### Finding the strain along [11-20] under uniaxial stress that gives WS2 (R3m) a target density

At which strain along [11-20] under uniaxial stress does the density of WS2 (R3m) come to 7.788 g/cm³, within 0.007 g/cm³? Calculations with MACE-MPA-0+D3(BJ) in MACE answer the question. The data set contains runs at -1.6, -0.8, 0, +0.8 and +1.6 % only.

Starting at +1.6 %, the calculation gives 7.685 g/cm³. Because the value is too low and stretching a crystal usually lowers its density, the search chooses +0.8 % next. That run returns 7.726 g/cm³. The result approaches the target but stops short, so we push on to −0.8 % and get 7.802 g/cm³. The runs at −0.8 % and +0.8 % enclose the target. A run at 0 %, between the two, yields 7.765 g/cm³. The search ends without a match. The target of 7.788 g/cm³ lies between the results for the neighbouring settings −0.8 % and 0 %, yet both miss the tolerance. Of the two, −0.8 % comes closest with 7.802 g/cm³. Linear interpolation puts the target at roughly −0.50 %.